Among 10 films with (001) faces that contain nitrogen, I searched for one with a minimum direct gap of 0.260 eV, within 0.060 eV. The calculations used PBE in Quantum ESPRESSO, one candidate per run.

I looked up the mean nearest-neighbour distance for each candidate in earlier calculations. The table below lists them.

| candidate | crystal structure | film | mean nearest-neighbour distance (Å) |
|---|---|---|---|
| Sc2AlN3(001) | I4/mmm | 6.5 Å | 2.06 |
| YN(001) | rock salt | 12.3 Å | 2.38 |
| LuN(001) | rock salt | 11.8 Å | 2.30 |
| Nb3N5(001) | Cmcm | 10.3 Å | 1.95 |
| Sc2InN3(001) | Immm | 9.7 Å | 2.15 |
| Sc4InN5(001) | I4/m | 9.1 Å | 2.21 |
| MgTiN2(001) | Pnma | 7.1 Å | 1.95 |
| Sc5PN4(001) | I4/m | 4.8 Å | 2.16 |
| ScN(001) | rock salt | 6.8 Å | 2.20 |
| TaNO(001) | C2/m | 19.3 Å | 1.95 |

Among films with (001) faces that contain nitrogen, a larger mean nearest-neighbour distance mostly goes with a smaller minimum direct gap. That is what earlier results show. It guided my choice here.

Nb3N5(001) came first. Its minimum direct gap is 1.017 eV. Too high, so I picked Sc2InN3(001), whose mean nearest-neighbour distance is larger at 2.15 Å. Its result is 0.775 eV. The result is above the target. I moved to a crystal with a larger mean nearest-neighbour distance, LuN(001) with 2.30 Å. It comes out at 0.248 eV. This is the one. The search among the crystals stops here.